On the biaxial strain in the (100) plane required for a given in-plane stress of Fe2BiSbO6 (Cm)

For Fe2BiSbO6 (Cm), the biaxial strain in the (100) plane is sought at which the in-plane stress comes to -2.227 GPa, within 0.300 GPa. Each run is a calculation with PBE in VASP. The set of settings at which calculations were possible is limited to -2, -1, +1 and +2 %.

At +2 %, the initial run yields 2.293 GPa.
At this stage the result is too high. It is known that more stretching needs more tensile stress, and the search therefore moves to +1 %. This setting gives 1.169 GPa.
A straight line through the preceding two runs meets the target at approximately -2.0 %. Since -2 % is the nearest setting available, the calculation is made there, giving -2.813 GPa.
The target therefore lies between the results at -2 % and +1 %, and the next calculation is placed at -1 %, between the two. It gives -1.372 GPa.
Between the adjacent settings -2 % and -1 % the result passes the target of -2.227 GPa, but neither lies within the tolerance. The nearest result is that of -2 %, namely -2.813 GPa. By linear interpolation, the target would be reached at about -1.6 %.